Band gap of FeS2 (Pnnm) as a function of pressure

Which pressure gives FeS2 (Pnnm) a band gap of 0.895 eV, within 0.008 eV? Runs with PBEsol in FLEUR settle it. The available settings are 0, 5, 10 and 15 GPa, and no others can be run.

The search starts at 5 GPa, with a result of 0.957 eV.

The value is above the target. With one run the direction is unknown, so a second run follows at 0 GPa. It gives 0.898 eV. Close enough to the target. Search finished after two runs.